Target lattice parameter a for NiSi2 (fluorite), varying the pressure

Target: a lattice parameter a of 5.221 Å for NiSi2 (fluorite), within 0.009 Å, to be reached by adjusting the pressure. Runs use PBEsol in SIESTA. Runs are possible only at 0, 5, 10, 15 and 20 GPa.

At 0 GPa the result is 5.407 Å. Current result too high, and pressure usually shortens the lattice parameters, so the search moves to 5 GPa. Result: 5.353 Å. A linear estimate from the last two runs points to about 17.2 GPa. The closest available setting, 15 GPa, gives 5.264 Å. Following a straight line through the last two runs, about 19.8 GPa should hit the target. At 20 GPa, the nearest setting available, the result is 5.226 Å. Target reached within the tolerance after four runs, so no further runs are needed.

The runs, in the sequence they were carried out:

```
pressure (GPa)  a (Å)
0               5.407
5               5.353
15              5.264
20              5.226
```